### Finding a target band gap among crystals that contain zinc

Which of 11 crystals that contain zinc has a band gap of 3.34 eV, within 0.10 eV? The band gap was calculated with PBEsol+U in VASP, one candidate at a time.

The mean atomic mass of every candidate is already known and is listed below.

| candidate | structure | mean atomic mass (u) |
|---|---|---|
| LiZnAs | half-Heusler | 49.08 |
| BaSrZnTeO6 | F-43m | 51.39 |
| ZnAlPSe | R3m | 50.58 |
| MgZnRh4O8 | F-43m | 44.95 |
| SrZnCdAs2 | P3m1 | 83.05 |
| MgZnSi2Sb2As2 | C2 | 67.40 |
| ZnPbS2 | P3m1 | 84.17 |
| Mg3Zn3SeS5 | P3m1 | 42.36 |
| ZnCd2Br4F2 | Pmmm | 71.98 |
| ZnSiO3 | Imm2 | 28.29 |
| Mg3Zn2O5 | I4/mmm | 28.37 |

Among crystals that contain zinc, a higher mean atomic mass has mostly gone with a smaller band gap in earlier results, and the search uses this.

1. Starting with MgZnSi2Sb2As2, the calculated band gap is 0.39 eV.
2. The value falls short, which points to a crystal with a lower mean atomic mass. Next is ZnSiO3 (28.29 u), giving 3.28 eV.

This crystal is the one we were looking for, so the search stops here.